Using r2SCAN in VASP, we searched for the share of Zr replaced by Hf at which the lattice parameter b of ZrAlCu (Imma) came to 5.2374 Å, within 0.0004 Å. We were able to run the calculations at 0, 8.33, 12.5 and 25 % and at no other settings.

The first setting tried was 0 %, and the result was 5.2439 Å.

The value from the first run was too high, and that run had been made at one end of the range of settings. This left only settings on one side, and of these 12.5 % was run next, giving 5.2375 Å.

This met the target of 5.2374 Å within the tolerance, so the search was complete.